The aim is to find, among 11 films with (11-20) faces, one with an electron affinity of 4.4 eV, within 0.1 eV. Candidates are calculated one by one with optB88-vdW in SIESTA. Structures had been relaxed with PBEsol before these calculations.

Earlier calculations give the band gap of each candidate:

| candidate | crystal structure | film | band gap (eV) |
|---|---|---|---|
| AlInO3(11-20) | R3c | 10.3 Å | 1.89 |
| Ga2InAs3(11-20) | P3m1 | 6.2 Å | 0.38 |
| GaInSbAs(11-20) | P3m1 | 6.5 Å | 0.69 |
| MgSe(11-20) | wurtzite | 10.5 Å | 3.03 |
| GeTe(11-20) | R3m | 10.4 Å | 0.58 |
| ScAl2B3N6(11-20) | – | 9 Å, Sc at the surface | 2.41 |
| Sn2TeS(11-20) | R-3m | 8.5 Å | 0.70 |
| TlBiTeSe(11-20) | R3m | 4.4 Å | 1.27 |
| ZrSiC2(11-20) | R3m | 8.2 Å | 0.77 |
| InAgO2(11-20) | R-3m | 9.9 Å | 0.51 |
| AlIn2Sb2N(11-20) | P3m1 | 4.1 Å | 1.58 |

Earlier results for films with (11-20) faces show that those with a larger band gap mostly have a smaller electron affinity. This guides the choice of candidate.

1. Starting with ZrSiC2(11-20) gives 2.9 eV.
2. Since the value is too low, Ga2InAs3(11-20) is tried next for its smaller band gap of 0.38 eV. It gives 4.7 eV.
3. A linear estimate from the last two results gives a band gap of about 0.44 eV. The closest remaining candidate is InAgO2(11-20), with 0.51 eV. It gives 4.8 eV.
4. The result for InAgO2(11-20) moved away from the target, against the rule of thumb. So the band gap is not all that counts. The search continues. Since the value is too high, GaInSbAs(11-20) is tried next for its larger band gap of 0.69 eV. It gives 4.4 eV.

This is the crystal that was looked for, so the search ends.